The goal is a lattice parameter c of 8.07 Å for SrSc2PbO6 (P4/mmm), within 0.01 Å. The setting varied is the pressure. Calculations use MACE-MPA-0 in MACE 0.3.16. Only the settings 0, 3, 6 and 9 GPa are available for runs.

A first calculation is made at 0 GPa. It returns 8.26 Å. The value so far is too high. Since pressure usually shortens the lattice parameters, the next setting is taken from the side this points to. That setting is 3 GPa. It gives 8.19 Å.

A linear estimate from the last two runs puts the target near 8.1 GPa. The closest setting that can be used is 9 GPa. It gives 8.08 Å. The target of 8.07 Å is reached within the tolerance. The search stops after three runs.